## Matching a wanted refractive index with one of the crystals of three elements

Suppose we need a refractive index of 1.48, within 0.04, and have 13 crystals of three elements to choose from. Using PBE in VASP, we calculate the refractive index of one candidate after another.

Each candidate's band gap is known from earlier calculations and is shown below.

| candidate | band gap (eV) |
|---|---|
| MgV2O6 (C2/m) | 2.404 |
| ScTaO4 (Cmmm) | 2.544 |
| Li2HfF6 (P-31m) | 7.501 |
| HfSnO4 (P-4m2) | 1.762 |
| ZrTiO4 (P2_12_12) | 2.664 |
| Na2Sn2O3 (R-3m) | 1.546 |
| YHO2 (Pmn2_1) | 4.835 |
| LiNbS2 (P6_3/mmc) | 0.698 |
| YGaO3 (P6_3/mmc) | 2.487 |
| CeHf3O8 (Pm-3m) | 2.050 |
| WTeO6 (R-3) | 1.633 |
| BaClF (P4/nmm) | 5.444 |
| CsSrF3 (cubic perovskite) | 6.184 |

For crystals of three elements, earlier results suggest that the refractive index is mostly lower when the band gap is larger. We let this guide the search.

The calculation for BaClF, the first candidate, gives 1.71. The result is above the target, so we move to a larger band gap. The crystal CsSrF3, at 6.184 eV, gives 1.48. That matches 1.48 closely enough, and we have found our crystal.